### Worked example: which thickness of a film with (10-10) faces yields the wanted electron affinity for AlAs (wurtzite)

Our target is an electron affinity of 4.032 eV for AlAs (wurtzite), with a tolerance of 0.006 eV. The quantity to vary is the thickness of a film with (10-10) faces. Calculations are done with LDA in Quantum ESPRESSO 7.5. Before these calculations, all structures had been relaxed with PBE. Only the settings 3.5, 7, 10.5 and 14 Å are available for the calculations.

The first run is at 14 Å. It gives 4.109 eV. The first setting lies at the end of the range. Its value is too high. So the search continues on the one side that is left, with 10.5 Å. This gives 4.047 eV.

That step was in the right direction, but too short. The next run is at 3.5 Å. It yields 3.560 eV. The target is enclosed by the runs at 3.5 Å and 10.5 Å. A run at 7 Å, inside this range, gives 4.032 eV. This lies within the tolerance, so we are done.

Here are all the runs in a single table. The rows follow the sequence of the work.

| thickness (Å) | electron affinity (eV) |
|---|---|
| 14 | 4.109 |
| 10.5 | 4.047 |
| 3.5 | 3.560 |
| 7 | 4.032 |